Finding the biaxial strain in the (0001) plane that gives NaSbO3 (R-3) a desired mean nearest-neighbour distance

At which biaxial strain in the (0001) plane does the mean nearest-neighbour distance of NaSbO3 (R-3) come to 2.046 Å, within 0.001 Å? We settle this by calculations with r2SCAN in VASP. Calculations are available only at the following settings: -1, -0.5, 0, +0.5 and +1 %.

We begin at 0 % and obtain 2.051 Å. With the result too high, we can rely on a simple physical fact: stretching a crystal usually moves its atoms apart. The setting that this suggests next is -1 %, and it gives 2.041 Å. The last two runs, joined by a straight line, suggest about -0.50 %. We therefore try -0.5 %, the nearest available setting, which gives 2.046 Å. This is within the tolerance, so the search ends here after three runs.